### Search over share of Bi replaced by Sb for a prescribed maximum gap near the Fermi level of AlBiO3 (R3c)

Target: maximum gap near the Fermi level of AlBiO3 (R3c) equal to 2.711 eV, tolerance 0.007 eV. Variable: share of Bi replaced by Sb. Method: PBEsol. Program: the unnamed code. Runs are available only at the following settings: 0, 7.14, 12.5 and 25 %.

Starting at 25 %, the result is 2.674 eV.

First run: boundary setting, value too low. Consequently only one direction is open. The next run, with 12.5 %, returns 2.678 eV.

The target has not yet been reached in the direction of the last step, so the setting is moved further, to 7.14 %. Result: 2.716 eV.

This meets the target within the tolerance, which concludes the search.

The table records each run in the sequence in which it was performed.

| share replaced (%) | max. gap near the Fermi level (eV) |
|---|---|
| 25 | 2.674 |
| 12.5 | 2.678 |
| 7.14 | 2.716 |